A search is made among 14 films with (10-10) faces for a surface energy of 0.517 J/m², within 0.080 J/m². One candidate at a time is calculated, with PET-OMat-S in UPET 0.3.1.

Values of mean nearest-neighbour distance from earlier calculations are given for each candidate in the table below.

```
candidate        crystal structure    film  mean nearest-neighbour distance (Å)
Zn(10-10)                      hcp   9.1 Å                                2.711
Cs3BrCl2(10-10)              P-3m1   8.6 Å                                3.294
Sc5AlN6(10-10)                P31m   5.4 Å                                2.023
ZrTi2N3(10-10)               P-3m1   5.4 Å                                1.964
Mg2PtSi(10-10)            P6_3/mmc   7.4 Å                                2.573
TiCrS2(10-10)                P-3m1   5.9 Å                                2.410
TaN(10-10)                   P-62m  16.4 Å                                2.088
InN(10-10)                wurtzite  12.4 Å                                2.136
Zr2NbN3(10-10)               P-3m1   8.3 Å                                2.138
AlAs(10-10)               wurtzite  17.4 Å                                2.457
NiS(10-10)               NiAs type   5.9 Å                                2.308
Mg2SnS3(10-10)               P-3m1  13.1 Å                                2.515
Na3LiI4(10-10)                R-3m   5.2 Å                                2.963
ZnSe(10-10)               wurtzite  13.8 Å                                2.443
```

Among films with (10-10) faces, a larger mean nearest-neighbour distance has mostly gone with a lower surface energy in earlier results. The choice is guided by this.

A first calculation, for ZrTi2N3(10-10), gives 2.510 J/m².

Above target, so the next candidate has a larger mean nearest-neighbour distance: Zn(10-10) at 2.711 Å, giving 0.505 J/m².

This crystal is the one sought, and the search ends.